Exercise: the biaxial strain in the (001) plane that gives KCuH3 (I4/mcm) a chosen mean nearest-neighbour distance

Problem: for KCuH3 (I4/mcm), which biaxial strain in the (001) plane brings the mean nearest-neighbour distance to 1.853 Å within 0.001 Å? Each trial is a PBE calculation in VASP 6.6.1. Only the settings -1.5, 0, +1.5 and +3 % can be used for runs.

Run 1, at 0 %, gives 1.849 Å. With the value too low and given that stretching a crystal usually moves its atoms apart, the search moves to +3 %. Result: 1.856 Å.

A linear estimate gives about +1.7 %. The nearest setting that can be run is +1.5 %. It gives 1.852 Å. The result meets the target 1.853 Å within the tolerance, so no further run is needed.